Which biaxial strain in the (001) plane gives BaCu2S2 (I4/mmm) a mean nearest-neighbour distance of 2.565 Å, within 0.001 Å? We find out by calculation with AM05 in SIESTA. Only the settings 0, +1, +2 and +3 % are open to us.

We begin at +1 %. The result is 2.557 Å. At this point the value is too low. A known fact helps here: stretching a crystal usually moves its atoms apart. It points the search toward +2 %. The value for +2 % is 2.565 Å. The target was 2.565 Å. This result lies within the tolerance, so we stop after two runs.